The question was at which pressure the lattice parameter c of BeAl (WC type) comes to 3.89 Å, within 0.01 Å. We answered it with LDA calculations in GPAW. Calculations are available only at 0, 4, 8, 12 and 16 GPa.

The starting point was 8 GPa, which gave 3.86 Å. So far the result is too low. It is known that pressure usually shortens the lattice parameters. The search therefore moves to 0 GPa. There the value is 3.94 Å.

A straight line through the last two runs reaches the target at about 5.0 GPa. The nearest available setting is 4 GPa, which gave 3.89 Å. This lies within the tolerance of the target value. No further runs are needed.